Among 10 crystals of three elements, is there one whose minimum direct gap comes to 0.883 eV, within 0.100 eV? The minimum direct gap of each candidate is worked out in turn, using PBE in FLEUR. The crystal structures had already been relaxed with PBEsol before these calculations were made. For every candidate, the mean atomic mass is known in advance:

```json
[
  {"candidate": "AlCuCl4", "structure": "P-42c", "mean atomic mass (u)": 38.72},
  {"candidate": "ZrCoP", "structure": "half-Heusler", "mean atomic mass (u)": 60.38},
  {"candidate": "Al4Sb3As", "structure": "P-43m", "mean atomic mass (u)": 68.52},
  {"candidate": "KMgF3", "structure": "cubic perovskite", "mean atomic mass (u)": 24.08},
  {"candidate": "Ba2GeTe3", "structure": "P-3m1", "mean atomic mass (u)": 121.68},
  {"candidate": "HfTiO4", "structure": "R-3m", "mean atomic mass (u)": 48.39},
  {"candidate": "Si2PbC3", "structure": "P3m1", "mean atomic mass (u)": 49.90},
  {"candidate": "ZrHfO4", "structure": "I-4m2", "mean atomic mass (u)": 55.62},
  {"candidate": "Li7BiO6", "structure": "R3", "mean atomic mass (u)": 25.25},
  {"candidate": "GaInO3", "structure": "R3c", "mean atomic mass (u)": 46.51}
]
```

Among crystals of three elements, a higher mean atomic mass has usually gone together with a smaller minimum direct gap. That pattern steers the search.

For GaInO3, the first crystal calculated, the minimum direct gap is 1.863 eV.

Since the value is above the target, a crystal with a higher mean atomic mass comes next. ZrCoP, whose mean atomic mass is 60.38 u, yields 2.044 eV.

Contrary to the rule of thumb, ZrCoP takes us further from the target, a reminder that the mean atomic mass is not the whole story. We carry on. To bring the value down, the next choice has a higher mean atomic mass: Al4Sb3As, at 68.52 u, giving 0.953 eV.

That settles it: this is the crystal that meets the target of 0.883 eV.